The aim is to find the pressure at which the mean nearest-neighbour distance of SiC (wurtzite) comes to 1.8663 Å, within 0.0020 Å. Calculations with PBE in Quantum ESPRESSO are used for this. Runs may be made at 0, 5, 10 and 15 GPa. No other settings are possible.

The first run, at 0 GPa, gives 1.8923 Å. The value obtained is too high. Physically, pressure usually brings the atoms closer together. The search accordingly proceeds to 5 GPa, with a result of 1.8783 Å. A linear estimate through the two latest runs gives about 9.3 GPa. The run at the nearest setting, 10 GPa, yields 1.8655 Å. Since this is within the tolerance, the search is closed, having taken three runs in total.